**How the strain along [0001] under uniaxial stress can be chosen to give SnC (P6_3mc) a required density**

Our question concerns SnC (P6_3mc): for which strain along [0001] under uniaxial stress is its density equal to 6.70 g/cm³, within a tolerance of 0.01 g/cm³? We answer it by calculation, using UPET with PET-OMAD-S. It should be kept in mind that runs are possible at -1.2, 0, +1.2 and +2.4 % and at no other settings.

At 0 %, the calculated value is 6.81 g/cm³.

Our result is too high, and we use what is known to decide the next step. As stretching a crystal usually lowers its density, the appropriate setting is +1.2 %. With it we obtain 6.76 g/cm³.

The last two runs define a straight line, which crosses the target at approximately +2.6 %. At the nearest available setting, +2.4 %, we obtain 6.70 g/cm³.

This lies within the tolerance, and we stop the search at this point.